Finding the share of P replaced by N that gives InP (zinc blende) a target bulk modulus

We look for the share of P replaced by N that brings the bulk modulus of InP (zinc blende) to 77 GPa, allowing a deviation of 3 GPa. Each run uses PBE in VASP 6.6.1. Keep in mind that the crystal can be computed at 0, 25, 50, 75 and 100 % only.

A first run is made at 25 %, and it gives 69 GPa. The value is below the target. With only one run, the direction is not yet known, so we try 75 % as well and obtain 98 GPa. From a straight line through the two latest points, the target should be near 39 %. At 50 %, the nearest possible setting, we get 82 GPa. The search ends without a match. The results for 25 % and 50 %, which sit next to each other among the available settings, lie on either side of 77 GPa, and neither is within the tolerance. The best of them is 50 % with 82 GPa. A straight line between them meets the target near 40 %.